Which of 13 crystals that contain cadmium has a band gap of 3.17 eV within 0.10 eV? The band gap is calculated with LDA in the unnamed plane-wave code, one candidate at a time.

The known mean atomic mass of the candidates is as follows:

```json
[
  {"candidate": "CdSe", "structure": "zinc blende", "mean atomic mass (u)": 96},
  {"candidate": "RbCdF3", "structure": "cubic perovskite", "mean atomic mass (u)": 51},
  {"candidate": "CdI2", "structure": "P6_3mc", "mean atomic mass (u)": 122},
  {"candidate": "KCdF3", "structure": "cubic perovskite", "mean atomic mass (u)": 42},
  {"candidate": "CsCdF3", "structure": "cubic perovskite", "mean atomic mass (u)": 60},
  {"candidate": "CdO", "structure": "rock salt", "mean atomic mass (u)": 64},
  {"candidate": "AuCd", "structure": "CsCl type", "mean atomic mass (u)": 155},
  {"candidate": "CdGeAs2", "structure": "chalcopyrite", "mean atomic mass (u)": 84},
  {"candidate": "SrCdSiS4", "structure": "Ama2", "mean atomic mass (u)": 51},
  {"candidate": "Cd2SnO4", "structure": "Pbam", "mean atomic mass (u)": 58},
  {"candidate": "CdS", "structure": "wurtzite", "mean atomic mass (u)": 72},
  {"candidate": "CdPt", "structure": "P4/mmm", "mean atomic mass (u)": 154},
  {"candidate": "Cd2TeSe", "structure": "P-4m2", "mean atomic mass (u)": 108}
]
```

Earlier results for crystals that contain cadmium show that those with a higher mean atomic mass mostly have a smaller band gap, which guides the choice. We start with AuCd, whose band gap comes out as 0.00 eV. Being too low, the result calls for a lower mean atomic mass. CsCdF3, with 60 u, gives 3.21 eV. CsCdF3 meets the target with 3.21 eV, after two runs.